Question: which of 14 crystals that contain germanium has a Debye temperature of 267.66 K, within 10.00 K? The Debye temperature is calculated for one candidate at a time with PET-OMAD-S in UPET. Known values of mean atomic mass for all candidates are given in the following table.

```
candidate        structure  mean atomic mass (u)
Si7Ge2C                 Cm                 35.39
Si11Ge                Pmm2                 31.80
GeSn2Pb               P3m1                129.31
GeSn                  P3m1                 95.67
LiBe2Ge2            P4/nmm                 34.04
HfSi4GeN8               Pm                 33.97
Mg2Ge         antifluorite                 40.41
Sr5Ge3H             I4/mcm                 73.00
Mg2Ge2SbAs2P            C2                 62.06
SrLi2GeS4            I-42m                 37.80
Ge3SnSe4              C2/m                 81.56
Li9Ge4            P6_3/mmc                 27.15
TiNbGe2               Cmmm                 71.51
Ge11Sn3                R3m                 82.50
```

Earlier results for crystals that contain germanium show that those with a higher mean atomic mass mostly have a lower Debye temperature. This guides the choice of candidates. First up is Si7Ge2C, at 530.05 K. The value is above target. A higher mean atomic mass should help, so GeSn (mean atomic mass 95.67 u) was run next and gives 220.69 K. The next choice follows a straight line through the last two results, which reaches the target at a mean atomic mass near 86.52 u. Nearest remaining is Ge11Sn3 (82.50 u), with 262.98 K. Target of 267.66 K met. This crystal is the one the search was after.